Task: find the biaxial strain in the (100) plane at which the density of Ni8Si7Ge (Pm) reaches 6.300 g/cm³, within 0.010 g/cm³. Calculations with MACE-MPA-0 in MACE answer this. Only the following settings are available for runs: -2, -1, 0, +1 and +2 %.

The search begins at 0 %, with a result of 6.246 g/cm³. Stretching a crystal usually lowers its density. As the value is too low, −1 % is the next setting to try. It gives 6.305 g/cm³. The target is met within the tolerance, which ends the search.